The aim is the share of Co replaced by Ru at which AlCo (CsCl type) has a lattice parameter a of 2.896 Å, to within 0.002 Å. Calculations use PBE in VASP 6.6.1. The choice is limited to 0, 6.25, 12.5 and 25 %, since calculations are possible at these settings and at no others.

The search begins at 12.5 %, with a result of 2.874 Å. Too low, but the direction is not yet clear from a single run. A second run at 25 % gives 2.896 Å. Since the result is within the tolerance, the search ends.